Search log for InCu7O4 (C2/m): which biaxial strain in the (001) plane gives a band gap of 0.687 eV, with a tolerance of 0.004 eV? Each point is an optB86b-vdW calculation in VASP. The geometries used here come from an earlier relaxation with PBE. Runs can be done at 0, +1.2, +2.4 and +3.6 % only.

The search starts at 0 %, which gives 0.550 eV. With the starting run at the edge of the range and its value too low, all remaining candidates lie on one side. Result for +1.2 %: 0.617 eV. Fitting a straight line to the last pair of runs points to about +2.5 %. At +2.4 %, the nearest setting on offer, the result is 0.684 eV. Close enough to 0.687 eV. Done after three runs.